## Screening crystals that contain carbon for a chosen value of the maximum zone-centre phonon frequency without LO shift

Which of 11 crystals that contain carbon has a maximum zone-centre phonon frequency without LO shift of 789.46 cm⁻¹, within 8.00 cm⁻¹, is settled here by calculating the candidates one after another with PET-OMAD-S in UPET. Listed in the following table is the mean nearest-neighbour distance of each candidate, as obtained in earlier calculations.

```
candidate          mean nearest-neighbour distance (Å)
TiMoC (I-4m2)                                    2.039
TiSiC (I-4m2)                                    1.928
TiNb3Si2C6 (P3m1)                                1.982
Na4Au2CS (Amm2)                                  2.446
GePb4C (P3m1)                                    2.612
Ta6VC7 (Immm)                                    2.183
TaW2CN2 (P-6m2)                                  2.188
SiC (Pnnm)                                       1.738
TaC (zinc blende)                                2.075
Hf4CN2 (Cmme)                                    2.226
Ti3VCN (Imm2)                                    2.015
```

Earlier results for crystals that contain carbon show that those with a larger mean nearest-neighbour distance mostly have a lower maximum zone-centre phonon frequency without LO shift. This guides the choice among the candidates.

Starting with Na4Au2CS, the calculation gives 583.03 cm⁻¹.

Too low a result points to a smaller mean nearest-neighbour distance, and TiNb3Si2C6, at 1.982 Å, is calculated next, yielding 787.64 cm⁻¹.

This crystal is therefore the one that was sought.